### Search over biaxial strain in the (100) plane for a target mean nearest-neighbour distance of NbW3C4 (Imm2)

The aim is to find the biaxial strain in the (100) plane at which NbW3C4 (Imm2) has a mean nearest-neighbour distance of 2.2217 Å to within 0.0030 Å. Each run is a MACE-MPA-0 calculation in MACE. The accessible settings are limited to -3, -1.5, 0, +1.5 and +3 %.

The search begins at -1.5 %, with a result of 2.1723 Å. The value so far is too low. Since stretching a crystal usually moves its atoms apart, the next run uses +1.5 %, which gives 2.2071 Å. The last two runs, joined by a straight line, point to about +2.8 %. At +3 %, the nearest setting available, the result is 2.2233 Å. This meets the target within the tolerance, which ends the search.